**Choosing the share of In replaced by Al for MgIn4CdS8 (F-43m) to reach a set lattice parameter a**

We want to find the share of In replaced by Al at which MgIn4CdS8 (F-43m) has a lattice parameter a of 10.32 Å, allowing a tolerance of 0.03 Å. The calculations use r2SCAN in VASP. We were able to run the calculations at 0, 25, 50, 75 and 100 %, and at no other settings.

We begin at 25 %, which yields 10.71 Å. That result is too high. To see which direction lowers it, a second run is made at 0 %, giving 10.86 Å.

From a straight line through the latest two values, the target falls at roughly 90 %. Running the nearest setting, 100 %, gives 10.23 Å. A straight line through the last two runs reaches the target at about 86 %. The nearest available setting is 75 %, which gives 10.39 Å. No available setting meets the tolerance. The neighbouring settings 75 % and 100 % give results on either side of the target of 10.32 Å, but neither is close enough. The closer of the two is 75 %, at 10.39 Å. A straight line between the two results reaches the target at about 86 %.